# Matching the lattice parameter a of Li4Cd2GeSnS8 (Pm) to a goal through the pressure

The question here is at which pressure the lattice parameter a of Li4Cd2GeSnS8 (Pm) reaches 6.44 Å, within 0.01 Å. We answer it with r2SCAN calculations in the unnamed plane-wave code. The available settings are limited to 0, 0.5, 1 and 2 GPa.

Starting at 0 GPa, the result is 6.47 Å.
Our current value is too high, and pressure usually shortens the lattice parameters. The search therefore moves to 1 GPa, which gives 6.42 Å.
From a straight line through the previous two runs, the estimate is about 0.60 GPa. The next run is at 0.5 GPa, as near to it as we can get, giving 6.44 Å.
The search is complete after three runs. The setting 0.5 GPa gives 6.44 Å, which meets the target of 6.44 Å.